Finding the pressure at which PtIrRuMo3 (Amm2) reaches a given mean nearest-neighbour distance

For PtIrRuMo3 (Amm2), the mean nearest-neighbour distance depends on the pressure. Using r2SCAN in VASP 6.6.1, we search for the pressure that gives 2.7153 Å, within 0.0020 Å. Consider only 0, 4, 8, 12 and 16 GPa, since runs at any other setting are not possible here.

Start with 12 GPa. The result is 2.6969 Å. With the value too low, the next setting is chosen on the side indicated by the fact that pressure usually brings the atoms closer together. This is 8 GPa, and the result is 2.7063 Å.

The line through the two most recent results meets the target at roughly 4.2 GPa. Rounded to an available setting, this is 4 GPa, giving 2.7162 Å. The tolerance is satisfied, and the search is complete.

The runs described above are listed below in the order in which they were made.

\begin{tabular}{lr}
\hline
pressure (GPa) & mean nearest-neighbour distance (Å) \\
\hline
12 & 2.6969 \\
8 & 2.7063 \\
4 & 2.7162 \\
\hline
\end{tabular}